Among crystals of space group C2 that contain sulfur: which crystal has the density we need

Which of 9 crystals of space group C2 that contain sulfur has a density of 5.91 g/cm³, within 0.07 g/cm³? We calculate the density with PET-OMAD-S in UPET 0.3.1, one candidate at a time.

We do not need to calculate the mean atomic mass. It is known for all candidates:

| candidate | mean atomic mass (u) |
|---|---|
| CdHgSnSe2S2 | 93.40 |
| GaAg2BSe2S2 | 64.79 |
| Ga4Cu2P2SeS3 | 53.59 |
| Hg6TeSe3S2 | 136.01 |
| In2Cu2Te3S | 96.45 |
| Zn6TeSe3S2 | 68.41 |
| KAgSb2S4 | 64.84 |
| Cd6TeSe3S2 | 91.92 |
| Mg3ZnSe2S2 | 45.04 |

Earlier results for crystals of space group C2 that contain sulfur link the two properties: a higher mean atomic mass mostly comes with a higher density. This holds for crystals of space group C2 that contain sulfur, and we use it to guide the choice.

We begin with Zn6TeSe3S2 and get 5.14 g/cm³.

This is too low, so we go to a crystal with a higher mean atomic mass. That is Cd6TeSe3S2, with 91.92 u. Its result is 5.48 g/cm³.

Too low. The next candidate should have a higher mean atomic mass. We choose In2Cu2Te3S, whose mean atomic mass is 96.45 u, and get 5.88 g/cm³.

The search is over after three runs: this crystal is the one we were looking for.